Which of the crystals that contain magnesium has the Young's modulus we need

Here is the search for a Young's modulus of 139.11 GPa, within 6.00 GPa, among 11 crystals that contain magnesium. The Young's modulus was calculated for one candidate at a time, with SevenNet-l3i5 in SevenNet. From earlier calculations, the formation energy of each candidate is as follows:

```
candidate             structure  formation energy (eV/atom)
Mg2BiSb3O12                Cmm2                      -1.621
MgScCu2                 Heusler                      -0.234
LiMg2In2Ni3               P-4m2                      -0.239
MgZn2Cd2HgO6                 Cm                      -1.251
Mg3Pb3Se2S4                  Cm                      -0.891
MgZnSn2O6                    R3                      -1.796
Mg2TiGeO6                  C2/m                      -2.414
Mg6ZnO7                    C2/m                      -2.503
Mg2ZnSi2GeP6                 Cm                      -0.235
Mg4SiGe2SnO12                P1                      -2.082
MgTiO3         cubic perovskite                      -2.509
```

I chose candidates with one trend in mind: in earlier results for crystals that contain magnesium, those with a higher formation energy tend to have a lower Young's modulus.

1. I started with LiMg2In2Ni3, which came out at 64.21 GPa.
2. Since the result is below the target, I picked MgZn2Cd2HgO6, whose formation energy is lower, at -1.251 eV/atom. It came out at 69.20 GPa.
3. The value falls short, which calls for a lower formation energy. Mg4SiGe2SnO12, with -2.082 eV/atom, gave 126.70 GPa.
4. A linear estimate based on the last two runs points to a formation energy of about -2.261 eV/atom, so I took Mg2TiGeO6, whose formation energy of -2.414 eV/atom is the nearest remaining. It gave 142.89 GPa.

So this is the crystal in question, and the search ended after four runs.